**Tuning the lattice parameter b of ZrTi2TaSi8 (Pmm2): a search over share of Si replaced by Sb**

To find the share of Si replaced by Sb giving ZrTi2TaSi8 (Pmm2) a lattice parameter b of 3.6097 Å (tolerance 0.0030 Å), a series of MACE-MPA-0 calculations was carried out in MACE. Calculations are available only at 0, 3.12, 6.25 and 12.5 %.

The search begins at 3.12 %, which gives 3.6194 Å. Too high, but with only one point the direction is unclear. A second run at 6.25 % gives 3.6406 Å.

Reversing direction, the next run at 0 % gives 3.6022 Å. The search ends without a match. Settings 0 % and 3.12 % are neighbours whose results bracket 3.6097 Å, yet both fall outside the tolerance. Of the two, 0 % comes closest at 3.6022 Å. Linear interpolation puts the target at roughly 1.4 %.